At what strain along [11-20] under uniaxial stress does the mean nearest-neighbour distance of GaAlSb2 (R3m) come to 2.6257 Å, within 0.0010 Å? To find out, we ran PBEsol calculations in VASP at several settings. Only the settings -4.5, -3, -1.5 and 0 % are available for runs, so the search is limited to these.

A first run at 0 % comes out at 2.6547 Å.

Our current value is too high. Physics points the way here: stretching a crystal usually moves its atoms apart. Following that, we moved to -1.5 % and obtained 2.6467 Å.

A linear estimate based on the last two runs suggests about -5.4 %, so the next run is at -4.5 %, which comes out at 2.6257 Å.

The result is within the tolerance, which completes the search after three runs.

Here is the full list of runs from this page, kept in the order we ran them.

```
strain (%),mean nearest-neighbour distance (Å)
0,2.6547
-1.5,2.6467
-4.5,2.6257
```